Pressure needed for a given maximum zone-centre phonon frequency without LO shift in BN (zinc blende)

The maximum zone-centre phonon frequency without LO shift of BN (zinc blende) is to be brought to 1045.3 cm⁻¹, within 2.0 cm⁻¹, by varying the pressure. Each run is a PBE calculation in Quantum ESPRESSO. Runs are possible only at the following settings: 0, 1.5, 3 and 6 GPa.

A first run at 3 GPa yields 1039.2 cm⁻¹.

Since the value is too low and the direction is not yet known, the next run is at 6 GPa. It gives 1049.1 cm⁻¹. No setting meets the target. 3 GPa and 6 GPa are neighbours whose results bracket 1045.3 cm⁻¹, but neither lies within the tolerance. The closer is 6 GPa, with 1049.1 cm⁻¹. A straight line between the two reaches 1045.3 cm⁻¹ at about 4.8 GPa.